Goal: find the share of Br replaced by Cl that gives BiSBr (Pnma) a band gap of 1.821 eV, to within 0.005 eV. Method: PBE+D3(BJ) in VASP. The setting is limited to a fixed set. It can take 0, 25, 50, 75 and 100 %, and nothing in between.

The first run is at 50 %. It gives 1.857 eV. The result lies above the target. To see which way to move, we run at 75 %. The value there is 1.822 eV. The result lies within the tolerance, so the search is over.